Selection among crystals that contain indium by band gap

Among 14 crystals that contain indium, we seek a crystal whose band gap equals 3.130 eV to within 0.100 eV. Candidates are calculated one after the other with r2SCAN, using GPAW. The structures used here are those obtained earlier by relaxation with PBEsol. For all candidates the mean atomic mass is available in advance. It is listed below.

| candidate | mean atomic mass (u) |
|---|---|
| InTlS2 (I4/mcm) | 95.8 |
| AlInO3 (R3c) | 38.0 |
| Ga2In4As5P (C2) | 83.7 |
| ScAlIn2 (P4/mmm) | 75.4 |
| Sc2GaInO6 (R3) | 37.0 |
| GaInSb2 (I-42d) | 107.0 |
| Ga2InN3 (P-3m1) | 49.4 |
| GaIn2P3 (I-4m2) | 65.4 |
| Al2In2SbAsP2 (Pm) | 67.8 |
| ScIn2Cu3O6 (C2/m) | 46.8 |
| InAuPd (half-Heusler) | 139.4 |
| Al2In2As3P (Amm2) | 67.4 |
| InCu (CsCl type) | 89.2 |
| InFeCo2 (Heusler) | 72.1 |

Earlier results for crystals that contain indium show that those with a higher mean atomic mass mostly have a smaller band gap. This guides the choice of the next candidate.

1. The first candidate is Al2In2SbAsP2, whose band gap comes out as 0.837 eV.
2. Too low a result calls for a lower mean atomic mass. The candidate Sc2GaInO6, at 37.0 u, gives 3.915 eV.
3. The last two results, connected by a straight line, point to a mean atomic mass of about 44.9 u. The next candidate is therefore ScIn2Cu3O6, whose mean atomic mass of 46.8 u is closest. Its result is 1.331 eV.
4. By a linear estimate, the target corresponds to a mean atomic mass of about 40.0 u. The candidate nearest to this, AlInO3 at 38.0 u, yields 3.103 eV.

With this result the search among the crystals is complete, after four runs.